# Finding the isotropic strain that gives KBr (rock salt) the wanted pressure

This entry tracks the search for the isotropic strain that brings the pressure of KBr (rock salt) to -1.09 GPa, within 0.06 GPa, using PBEsol calculations in the unnamed code. We only have calculations at -3, -2.5, -2, -1.5, -1, -0.5, +0.5, +1, +1.5, +2, +2.5 and +3 %, so those are the settings to choose from.

The search begins at +2 %, with a result of -0.78 GPa. So far the result is too high. We know that compressing the lattice raises the pressure, so the search moves to +2.5 %. That run gives -0.94 GPa. A linear estimate from the last two runs points to about +2.97 %. We use +3 %, the closest setting available, and get -1.09 GPa. That counts as a match for the target, and the search ends here after three runs.